We look among 10 crystals that contain zirconium for one with a band gap of 4.423 eV, within 0.200 eV. The candidates are calculated one after the other with HSEsol, using VASP. All structures had first been relaxed with PBE, and the calculations were then done on them. The table below gives the mean atomic mass of each candidate, which is known in advance.

```
candidate  structure  mean atomic mass (u)
ZrTiSi2O8         P1                    27
ZrHfTi2O8         P1                    41
ZrHfCr2N4       Cmmm                    54
Ba2ZrTiO6      Fm-3m                    51
Zr2HfTiO8      I-42m                    45
ZrTiS4      P2_12_12                    45
BaZrSi3O9      P-6c2                    33
ZrGe3O8         C222                    36
Zr4SeS7          R3m                    56
ZrTiO4            Pc                    34
```

Earlier results for crystals that contain zirconium show that those with a higher mean atomic mass mostly have a smaller band gap. This guides the choice of the next candidate.

1. Starting with ZrGe3O8, we obtain a band gap of 3.950 eV.
2. That is too low, so the next candidate is a crystal with a lower mean atomic mass: ZrTiO4, whose mean atomic mass is 34 u. It gives 4.449 eV.

The result fits the target, so this is the crystal in question. In all, two runs were made.